Among 9 crystals of space group P-3m1, one with a volume per atom of 12.028 Å³, within 0.400 Å³, was sought. Each candidate was calculated in turn with rev-vdW-DF2 in Quantum ESPRESSO.

The mean atomic mass of each candidate was already known and is listed below.

```
candidate  mean atomic mass (u)
Ga2Ge2Se5                 75.51
Ga2Ge2S5                  49.45
Ga2Ge2O5                  40.52
TaSn2S6                   67.86
WSeS                      98.29
Ga2Ge2Te5                102.52
Al2PN                     24.74
CuAgB2C2                  36.18
MoSeS                     68.99
```

Previous results for crystals of space group P-3m1 indicated that the volume per atom mostly rose with the mean atomic mass, those with a higher mean atomic mass having a larger volume per atom. The search followed this.

1. First, MoSeS was calculated: 19.017 Å³.
2. Too high, so the search moved to a lower mean atomic mass, choosing CuAgB2C2 at 36.18 u. It gave 9.943 Å³.
3. A straight line through the last two results put the target at a mean atomic mass of about 43.72 u. Of the candidates left, Ga2Ge2O5 came nearest, at 40.52 u, and gave 11.865 Å³.

This one fell within the tolerance and was taken as the result of the search for 12.028 Å³.